Tuning the density of ZnCd3SeS3 (R3m) through the biaxial strain in the (10-10) plane

We want to know the biaxial strain in the (10-10) plane for which the density of ZnCd3SeS3 (R3m) comes to 4.90 g/cm³ within 0.01 g/cm³. Calculations with PBEsol, carried out in VASP, will tell us. Only 0, +0.8, +1.6 and +2.4 % are available as settings for the runs, and any answer must be chosen from among them.

A first run at +2.4 % gives a value of 4.87 g/cm³. Since the value is too low and stretching a crystal usually lowers its density, there is no need to test settings on the other side. The next run, at +1.6 %, produces 4.90 g/cm³. That is close enough to the target of 4.90 g/cm³, and the search stops after two runs.